# Biaxial strain in the (001) plane as a control parameter for the density of Zn2SeS (P-4m2)

For Zn2SeS (P-4m2), the biaxial strain in the (001) plane is sought at which the density comes to 4.712 g/cm³, with a tolerance of 0.004 g/cm³. The runs are r2SCAN calculations performed in GPAW. The available runs are restricted to 0, +0.75, +1.5 and +2.25 %, and no intermediate settings can be computed.

The search begins at 0 %, where the value is 4.795 g/cm³. The current value is too high. It is known that stretching a crystal usually lowers its density. The search therefore moves to +1.5 %, which yields 4.739 g/cm³. From a linear estimate based on the last two runs, the target lies at about +2.22 %. The next run is therefore made at +2.25 %, the nearest available setting, and gives 4.714 g/cm³. Since this is within the tolerance, the search terminates here, having required three runs.